Among 11 crystals of space group Pmmm, the search looks for one whose Young's modulus comes to 369.9 GPa, give or take 10.0 GPa, calculating candidates one by one with PET-MAD-S 1.6 in UPET 0.3.1.

What earlier calculations tell us about the mean nearest-neighbour distance of the candidates is summarised in this table.

```json
[
  {"candidate": "Zr2CN", "mean nearest-neighbour distance (Å)": 2.2976},
  {"candidate": "Zr3GeO8", "mean nearest-neighbour distance (Å)": 2.0191},
  {"candidate": "Ti2TaNbRu4", "mean nearest-neighbour distance (Å)": 2.6949},
  {"candidate": "TiMoSi2", "mean nearest-neighbour distance (Å)": 2.5723},
  {"candidate": "HfWO4", "mean nearest-neighbour distance (Å)": 2.0203},
  {"candidate": "TaVSi2", "mean nearest-neighbour distance (Å)": 2.5377},
  {"candidate": "NaSc2AgTeSe3", "mean nearest-neighbour distance (Å)": 2.8235},
  {"candidate": "Ti4CN3", "mean nearest-neighbour distance (Å)": 2.1189},
  {"candidate": "CsCdIF2", "mean nearest-neighbour distance (Å)": 2.6241},
  {"candidate": "Ta2SiGe", "mean nearest-neighbour distance (Å)": 2.5923},
  {"candidate": "TiVSi2", "mean nearest-neighbour distance (Å)": 2.5576}
]
```

In earlier calculations on crystals of space group Pmmm, a larger mean nearest-neighbour distance has mostly been accompanied by a lower Young's modulus, which gives the search a sensible direction.

First in line is Ta2SiGe, with a calculated Young's modulus of 199.2 GPa. The result falls short, which calls for a crystal with a smaller mean nearest-neighbour distance. The choice falls on Ti4CN3, at 2.1189 Å, and the calculation gives 404.9 GPa. The value lies above the target. A larger mean nearest-neighbour distance is needed, and Zr2CN, with 2.2976 Å, gives 365.1 GPa. That falls inside the tolerance, so this is the crystal the search set out to find.